For 9 crystals of two elements, PBE+rVV10L calculations in VASP 6.6.1 determine the maximum zone-centre phonon frequency without LO shift one crystal at a time until one matches 79.41 cm⁻¹ within 8.00 cm⁻¹. The table below shows the mean nearest-neighbour distance of each candidate, as found in earlier calculations.

```
candidate     structure  mean nearest-neighbour distance (Å)
WO3           ReO3 type                                1.914
LaHg          CsCl type                                3.366
GaNi          CsCl type                                2.517
PbSe          rock salt                                3.087
Ag3Au        Cu3Au type                                2.910
La3In        Cu3Au type                                3.564
Mg2Ge      antifluorite                                2.776
ZrSe2         CdI2 type                                2.700
InN           rock salt                                2.346
```

For crystals of two elements, earlier results link a larger mean nearest-neighbour distance to a lower maximum zone-centre phonon frequency without LO shift in most cases, and the choice of the next candidate follows this trend. The first candidate is ZrSe2, with a maximum zone-centre phonon frequency without LO shift of 242.72 cm⁻¹. Too high, so we choose LaHg, whose mean nearest-neighbour distance is larger at 3.366 Å. Its result is 76.39 cm⁻¹. That matches the target of 79.41 cm⁻¹ within the tolerance, and the search ends after two runs.